**Tuning the lattice parameter a of Tl3BiF6 (Fm-3m) by pressure**

Using PBE in GPAW, I searched for the pressure at which Tl3BiF6 (Fm-3m) has a lattice parameter a of 9.7030 Å, within 0.0100 Å. I can only run the calculation at the following settings: 0, 0.5, 1 and 2 GPa.

A first calculation at 0 GPa gives 9.8108 Å. So far the value is too high. Since pressure usually shortens the lattice parameters, I moved to 0.5 GPa, which gives 9.7554 Å. Taking the last two runs and joining them by a straight line gives about 0.97 GPa for the target. Running 1 GPa, the closest available, gives 9.7054 Å. This is within the tolerance, so I ended the search here.